## The density of states near the Fermi level of crystals of space group P4/mmm that contain platinum: finding a suitable crystal

Our task is to find, among 10 crystals of space group P4/mmm that contain platinum, a crystal whose density of states near the Fermi level equals 1.002 states/eV per atom within 0.060 states/eV per atom. Calculations with LDA (VWN) in FLEUR are carried out for one candidate at a time. All structures entered the calculations in the form obtained from an earlier relaxation with r2SCAN. The mean atomic mass of each candidate is already known and is listed below.

```
candidate  mean atomic mass (u)
Al4Ni3Pt                   59.9
PdPt                      150.8
PtRu                      148.1
AlCuPt2                   120.2
FeNiPt2                   126.2
Al6CuPt                    52.6
MnCoPt6                   160.5
CuAgPt2                   140.4
NiPt                      126.9
InCuPt2                   142.1
```

Among crystals of space group P4/mmm that contain platinum, a higher mean atomic mass has mostly gone together with a higher density of states near the Fermi level in earlier results. We use this tendency to choose among the candidates. The first candidate is NiPt. Its density of states near the Fermi level comes out as 1.740 states/eV per atom. Since the value is too high, the next candidate should have a lower mean atomic mass. We choose Al4Ni3Pt (59.9 u), which gives 0.406 states/eV per atom. As the result is too low, we proceed to AlCuPt2, whose mean atomic mass of 120.2 u is higher. The calculation gives 0.190 states/eV per atom. The result for AlCuPt2 has moved away from the target, contrary to the rule of thumb. Evidently the mean atomic mass is not all that determines the outcome. The search continues. Since the value is too low, the next candidate should have a higher mean atomic mass. We choose FeNiPt2 (126.2 u), which gives 0.996 states/eV per atom. This crystal is therefore the one sought, and the search ends here.